The task is to find, among 15 crystals of three elements, a crystal with a Young's modulus of 96.0 GPa. The tolerance is 10.0 GPa. The calculations use PET-OMat-S in UPET, one candidate at a time. The following table lists the formation energy of the candidates. Each value is taken from earlier calculations.

| candidate | structure | formation energy (eV/atom) |
|---|---|---|
| PdIrSi2 | Pmm2 | -0.50 |
| CoPdSi2 | P2_1/m | -0.53 |
| Fe4Si3Ge | R3 | -0.38 |
| HfNbN2 | P-6 | -1.36 |
| TaNb3N4 | Pmm2 | -1.16 |
| Ti2RhRu | P4/mmm | -0.73 |
| Al4AsP3 | P-43m | -0.59 |
| NbV2Ga | Ama2 | -0.14 |
| Si7Ge2C | R3m | 0.21 |
| HgPdSi2 | Cmcm | 0.01 |
| Co3IrSi4 | R3 | -0.59 |
| CuPbP2 | I-42d | 0.14 |
| FeCoB | Ima2 | -0.29 |
| Co2CuAg3 | P2/m | 0.35 |
| Al3In9S14 | Pm | -0.59 |

Within crystals of three elements, crystals with a higher formation energy mostly show a lower Young's modulus. This comes from earlier results. It guides which candidate we try.

CuPbP2 is the first candidate. It gives a Young's modulus of 48.1 GPa. This is below the target. A lower formation energy should help. HgPdSi2 has a formation energy of 0.01 eV/atom, and its result is 27.0 GPa. Against the rule of thumb, HgPdSi2 moved the value away from the target. The formation energy is therefore not the only thing that matters. The search proceeds. Since the result is too low, the next candidate has a lower formation energy. It is FeCoB, whose formation energy is -0.29 eV/atom. The calculation gives 314.5 GPa. By a straight line through the last two results, the target lies near a formation energy of -0.06 eV/atom. We take NbV2Ga, whose formation energy of -0.14 eV/atom is closest among those left. It gives 91.5 GPa. The result lies within the tolerance. So this is the crystal sought.